**Finding the biaxial strain in the (11-20) plane at which ScAl2InN4 (P3m1) reaches a target mean nearest-neighbour distance**

For ScAl2InN4 (P3m1), which biaxial strain in the (11-20) plane brings the mean nearest-neighbour distance to 1.9546 Å, within 0.0010 Å? We calculate it with PBE, using ABINIT. Any run has to use one of -2.25, -1.5, -0.75 and 0 %. Settings in between are not available.

Starting from 0 %, we obtain 1.9622 Å. So far the result is too high. The physics helps here: stretching a crystal usually moves its atoms apart. Following that, we run -1.5 % and obtain 1.9471 Å. A straight line through the last two runs reaches the target at about -0.75 %. The nearest available setting is -0.75 %, and it gives 1.9544 Å. The result matches 1.9546 Å within the tolerance, which ends the search after three runs.

Here are all of those runs together, in the order we ran them.

```
strain (%),mean nearest-neighbour distance (Å)
0,1.9622
-1.5,1.9471
-0.75,1.9544
```